Screening crystals that contain cadmium by effective electron mass

Among 8 crystals that contain cadmium, I looked for one with an effective electron mass of 0.057 mₑ, within 0.008 mₑ, calculating one at a time with PBE+D3 in CP2K.

From calculations done before, the minimum direct gap of each candidate is as follows:

```
candidate        minimum direct gap (eV)
CdHgI4 (P-4m2)                     1.474
CdS (wurtzite)                     1.112
Zn2CdSe3 (P3m1)                    0.735
CdZnS2 (P-4m2)                     1.400
ZnCd4Se5 (Imm2)                    0.608
CdHgBr4 (P-4m2)                    1.736
Cd2SbPS6 (Cm)                      1.393
CdPbTe2 (P3m1)                     1.335
```

To choose, I relied on what earlier results show for crystals that contain cadmium: where the minimum direct gap is larger, the effective electron mass is mostly larger too.

1. I started with CdS, which gave 0.121 mₑ.
2. The value was above the target. Going to a smaller minimum direct gap meant Zn2CdSe3, at 0.735 eV, which gave 0.077 mₑ.
3. That is too high, so the next candidate needed a smaller minimum direct gap: ZnCd4Se5, with 0.608 eV. It gave 0.062 mₑ.

The target is met by ZnCd4Se5, with 0.062 mₑ, and the search needed three runs.